## Searching crystals of space group Pmc2_1 that contain nitrogen for a chosen minimum direct gap

The search covers 9 crystals of space group Pmc2_1 that contain nitrogen. Its aim is a minimum direct gap of 0.654 eV, within 0.100 eV. Each step is one calculation with PBEsol in VASP 6.6.1.

The following table shows the volume per atom for each candidate. The values come from earlier calculations.

```
candidate,volume per atom (Å³)
B2PN,8.58
AlBN2,8.05
Ga2PN,15.30
InAlN2,12.75
GaBPN,11.70
AlSbN2,16.06
SiGeSn2N4,13.16
Al2PN,14.72
GaAlN2,10.91
```

The choice of candidate follows a rule for crystals of space group Pmc2_1 that contain nitrogen. In earlier results, a larger volume per atom mostly came with a smaller minimum direct gap. Candidate one is SiGeSn2N4. The calculated value is 1.272 eV. The value is too high. The search moves to a larger volume per atom. For Al2PN, with 14.72 Å³, the result is 0.622 eV. This crystal is the one that was looked for.